Here we search 13 films with (10-10) faces for an ionisation energy of 4.6 eV, to within 0.1 eV. Each candidate is calculated in turn with PBE, using VASP 6.6.1.

Earlier calculations already give the band gap of each candidate:

| candidate | crystal structure | film | band gap (eV) |
|---|---|---|---|
| TiSiC2(10-10) | P6_3mc | 13.8 Å | 0.3 |
| CdTe(10-10) | P3_221 | 5.3 Å | 1.0 |
| Ce2ZrO6(10-10) | P-3m1 | 13.2 Å | 1.8 |
| ZnS(10-10) | wurtzite | 16.7 Å | 2.2 |
| Pb3Te2S(10-10) | P-3m1 | 7.8 Å | 0.6 |
| NaInO2(10-10) | R-3m | 5.7 Å | 0.7 |
| Mg3Te2Se(10-10) | – | 12 Å, Se at the surface | 2.3 |
| MgO(10-10) | P6_3/mmc | 9.1 Å | 3.0 |
| AlInS3(10-10) | R-3 | 5.5 Å | 1.7 |
| CdPbSeS(10-10) | P6_3mc | 10.7 Å | 1.5 |
| Mg2Zn3SnSe3S3(10-10) | P31m | 6.0 Å | 1.4 |
| SiO2(10-10) | R32 | 4.6 Å | 3.7 |
| Si3Sn(10-10) | P-3m1 | 7.0 Å, H-capped | 0.6 |

For films with (10-10) faces, earlier data suggest the band gap and the ionisation energy mostly rise together: a larger band gap usually means a higher ionisation energy. This steers the search.

1. For the first candidate, Mg2Zn3SnSe3S3(10-10), the calculated ionisation energy is 5.0 eV.
2. The result is above the target. Moving to a smaller band gap, we try CdTe(10-10) (1.0 eV), which gives 5.1 eV.
3. The result for CdTe(10-10) moved away from the target, against the rule of thumb, so band gap is not all that counts. The search goes on. Since the result lies above the target, the next candidate should have a smaller band gap. The crystal Pb3Te2S(10-10), with 0.6 eV, gives 4.6 eV.

This crystal fits the target, and the search ends here.